Finding the biaxial strain in the (001) plane at which AlGa3O6 (Cm) reaches a given band gap

At what biaxial strain in the (001) plane does the band gap of AlGa3O6 (Cm) reach 2.75 eV, to within 0.01 eV? We answer this with calculations using TPSS in VASP. Before these calculations, the structures were relaxed with PBEsol, a different method. Runs are available only at -0.75, 0, +0.75 and +1.5 %, and no intermediate settings may be used.

We begin at 0 % and obtain 2.82 eV.
Because the value is too high and one point fixes no direction, we take a second point at -0.75 %, where we find 2.88 eV.
If the last two results are joined by a straight line, the target falls at about +0.87 %. We calculate at +0.75 %, the available setting nearest to it, and get 2.75 eV.
That is close enough to 2.75 eV to meet the tolerance, and the search is therefore finished.